Which of these 10 crystals that contain indium has a Debye temperature of 685.2 K, within 8.0 K? We calculate the Debye temperature for one candidate at a time, using PET-MAD-S 1.6 in UPET. Here is the volume per atom for each candidate, as found in earlier calculations:

| candidate | volume per atom (Å³) |
|---|---|
| Ga2In2SbP3 (Fmm2) | 24.86 |
| BaIn2P2 (P6_3/mmc) | 28.09 |
| Al2Ga2InAs5 (Imm2) | 23.92 |
| Al2GaIn5Sb8 (Imm2) | 32.77 |
| Al3GaIn2P6 (P31m) | 22.10 |
| Al4In2SbAs3P2 (Cm) | 24.80 |
| MgIn2SnAs4 (P1) | 28.13 |
| GaIn2N3 (Imm2) | 14.07 |
| YAl2InN4 (P2/m) | 10.84 |
| Al2GaIn2As5 (R3m) | 25.06 |

To choose well, we use what earlier results show for crystals that contain indium, namely that a larger volume per atom mostly comes with a lower Debye temperature.

For Al4In2SbAs3P2, the first one we try, the Debye temperature is 324.0 K.

The value is below the target. We move to a smaller volume per atom and pick GaIn2N3, with 14.07 Å³, which gives 439.9 K.

Too low. So we look for a smaller volume per atom and choose YAl2InN4, at 10.84 Å³. Its result is 689.8 K.

We have found our crystal, so the search is finished.